**Dependence of the uniaxial stress of Cu2O (Pn-3m) on strain along [110] under uniaxial stress**

The strain along [110] under uniaxial stress is sought at which Cu2O (Pn-3m) has a uniaxial stress of -0.33 GPa, with a tolerance of 0.04 GPa. Calculations with MACE-MPA-0 in MACE 0.3.16 decide the question. The set of permitted settings is restricted to -2, -1, +1 and +2 %.

The first run, at -1 %, gives -0.22 GPa. It is known that more stretching needs more tensile stress. With the present value too high, the next run uses -2 % and gives -0.43 GPa. The search ends without a setting within the tolerance. The neighbouring settings -2 % and -1 % give results on either side of -0.33 GPa. The nearest result is that of -2 %, -0.43 GPa. A straight line between the two results gives the target at approximately -1.5 %.